Which of 14 crystals that contain fluorine has a band gap of 6.5 eV, to within 0.3 eV? The band gap is calculated with AM05 in VASP, one candidate at a time.

The candidates, with their known mean atomic mass:

| candidate | structure | mean atomic mass (u) |
|---|---|---|
| K2NaScF6 | Fm-3m | 26 |
| SiPbN2F2 | Cmmm | 50 |
| Cs2NaBiF6 | P4/mmm | 61 |
| SrF2 | fluorite | 42 |
| MgF2 | fluorite | 21 |
| Na2ClF | P4/mmm | 25 |
| LiAgF2 | P3m1 | 38 |
| K2TiF6 | P-3m1 | 27 |
| Ag2ClF | P4/mmm | 68 |
| K2NaBiF6 | P4/mmm | 42 |
| TlF | rock salt | 112 |
| CaMgF4 | P4/mmm | 23 |
| Rb2NaBiF6 | P4/mmm | 52 |
| Cu2ClF | P4/mmm | 45 |

Among crystals that contain fluorine, a higher mean atomic mass has mostly gone with a smaller band gap in earlier results. The search uses this as a guide, within crystals that contain fluorine.

For Cs2NaBiF6, the first candidate, the band gap is 3.3 eV.

Below the target, so the search moves to a lower mean atomic mass. K2TiF6, with 27 u, gives 4.9 eV.

Too low. The next candidate should have a lower mean atomic mass, so MgF2 (21 u) is tried. It gives 6.4 eV.

This is the crystal that was looked for, so the search ends here.